Pressure required for a chosen mean nearest-neighbour distance in Pb4SeS3 (R-3m)

The aim is to find the pressure at which Pb4SeS3 (R-3m) has a mean nearest-neighbour distance of 2.98 Å to within 0.01 Å, using PW91 in SIESTA. The settings open to us are limited to 0, 1.5, 3 and 6 GPa.

At 0 GPa the result is 3.03 Å. So far the result is too high, and pressure usually brings the atoms closer together. That points to 3 GPa, which gives 2.98 Å. This is close enough to 2.98 Å, and the search ends after two runs.